### The volume per atom of GaSe (R3m) as a function of the strain along [1-100] under uniaxial stress

A search was made for the strain along [1-100] under uniaxial stress at which the volume per atom of GaSe (R3m) equals 24.108 Å³ to within 0.010 Å³, using LDA as implemented in SIESTA 5.4.2. Calculations are available only at 0, +0.8, +1.6 and +2.4 %, so the search is confined to these settings.

The search begins at 0 %, where the value is 24.020 Å³. It is known that stretching a crystal usually gives it more volume. As the result so far was too low, the search continued with +1.6 %, yielding 24.201 Å³. A straight line through the last two results reaches the target at about +0.78 %. The nearest available setting is +0.8 %, which gives 24.112 Å³. This is close enough to the target of 24.108 Å³, and the search ended after three runs.